Calculations with rev-vdW-DF2 in VASP 6.6.1 were used to establish at which biaxial strain in the (0001) plane the mean nearest-neighbour distance of GaSe (R3m) comes to 2.4850 Å, with a tolerance of 0.0010 Å. Of all conceivable settings, runs are possible only at -1.2, 0, +1.2 and +2.4 %.

Starting at -1.2 % gave 2.4613 Å. Because stretching a crystal usually moves its atoms apart, a result that is too low indicates on which side the next setting lies. +1.2 % was therefore run, giving 2.4770 Å.

A linear estimate from the last two results places the target near +2.4 %. The closest available setting is +2.4 %, which gave 2.4850 Å. This is within the tolerance of the target, and the search was ended after three runs.